The question here is at which biaxial strain in the (0001) plane the strain normal to the plane of SnSb2Te2Se2 (R-3m) reaches 1.98 %, within 0.20 %. We answer it with r2SCAN calculations in VASP. The settings we can run are -1.6, -0.8, +0.8 and +1.6 %, and those are the only ones available to us.

At +1.6 %, our first calculation comes out at −1.96 %. Here the physics tells us where to go: a crystal that is stretched in a plane usually gets thinner across it. Our value is too low, so we step to −0.8 % and get 1.01 %. Putting a straight line through the last two results puts the target at roughly −1.58 %. The closest setting is −1.6 %, and there we get 2.12 %. That is within the tolerance of the target, so the search ends here.